The question is at which biaxial strain in the (0001) plane the density of ScAlGa2N4 (R3m) reaches 5.70 g/cm³, within 0.02 g/cm³. I approached it with PET-MAD-S 1.6 calculations in UPET. Calculations can only be run at the following settings: -0.8, 0, +0.8 and +1.6 %.

At +1.6 %, the calculation gives 5.65 g/cm³. At this point the result is too low. It is known that stretching a crystal usually lowers its density, so the search moves to 0 %. This gives 5.80 g/cm³.

Drawing a straight line through the two most recent points puts the target near +1.07 %, so the next run is at +0.8 %, the closest setting available, and it yields 5.73 g/cm³. Between +0.8 % and +1.6 %, two adjacent settings, the result passes the target of 5.70 g/cm³, but neither lies within the tolerance. The search therefore concludes without a match. The nearest result is that of +0.8 %, at 5.73 g/cm³, and a straight line between the two results suggests the target would be reached at approximately +1.10 %.